The task is to find which of 9 crystals of space group Cm has a band gap of 1.5 eV, to within 0.1 eV. The band gap is calculated for one candidate at a time with PBE+D4 in CP2K. Previous calculations provide the formation energy for each candidate, as follows.

| candidate | formation energy (eV/atom) |
|---|---|
| Ga7InAs7P | −0.28 |
| AlGa7As7P | −0.33 |
| Ga3SbAsP | −0.25 |
| Al3SbAsP | −0.34 |
| Al2AsP | −0.51 |
| In3SbAsP | −0.13 |
| Al3Ga2InAs6 | −0.33 |
| Al3SbAs2 | −0.27 |
| Zn3CdHgTe5 | −0.45 |

The selection draws on earlier results for crystals of space group Cm, in which a higher formation energy has mostly been accompanied by a smaller band gap. We began with Al3SbAs2, which gives 0.8 eV. This is below the target, so a crystal with a lower formation energy was chosen next: Zn3CdHgTe5, whose formation energy is −0.45 eV/atom. It gives 0.5 eV. Contrary to the rule of thumb, Zn3CdHgTe5 took the value further from the target, which shows that more than the formation energy is involved. Next comes Al2AsP, chosen for its lower formation energy of −0.51 eV/atom because the last result was too low, and it yields 1.5 eV. This crystal fits the target, and the search stops here.